Reaching a target minimum direct gap in GeC (zinc blende) by adjusting the biaxial strain in the (110) plane

The question is at which biaxial strain in the (110) plane the minimum direct gap of GeC (zinc blende) reaches 3.49 eV, within 0.02 eV. Calculations with LDA in FLEUR are used to answer it. The crystal structures were relaxed beforehand with PBEsol. Runs can be carried out at -2.25, -1.5, -0.75 and 0 %, and at no other setting.

At −0.75 %, the first calculation gives 3.55 eV.

The target lies below this value. A second run at −1.5 % is needed to see which way the value moves. It returns 3.61 eV.

Drawing a straight line through the two latest points places the target near 0.00 %. The run is made at 0 %, the nearest available setting, and gives 3.46 eV.

Between −0.75 % and 0 % there is no further setting to try. The target of 3.49 eV lies between their results, yet both miss the tolerance. The nearer result, 3.46 eV, belongs to 0 %. A linear estimate puts the crossing at about −0.25 %.

The complete sequence of runs is given in the table that follows.

| strain (%) | minimum direct gap (eV) |
|---|---|
| −0.75 | 3.55 |
| −1.5 | 3.61 |
| 0 | 3.46 |